The question is which biaxial strain in the (110) plane brings the density of Ga2TeS2 (I4_1md) to 4.247 g/cm³, within 0.008 g/cm³. Calculations with r2SCAN in the unnamed code answer it. The set of possible settings is limited to -0.75, 0, +0.75 and +1.5 %.

The search starts at -0.75 %. The result is 4.262 g/cm³. The value so far is too high. It is known that stretching a crystal usually lowers its density. This points to +0.75 %. The run there gave 4.178 g/cm³.

One result is above the target, the other below: at -0.75 % and +0.75 %. The next run, at 0 %, lies between them. It yields 4.220 g/cm³. No setting meets the target. The neighbouring settings -0.75 % and 0 % bracket 4.247 g/cm³. Neither result is within the tolerance. The closer one is -0.75 %, at 4.262 g/cm³. A straight line between the two reaches 4.247 g/cm³ at about -0.48 %.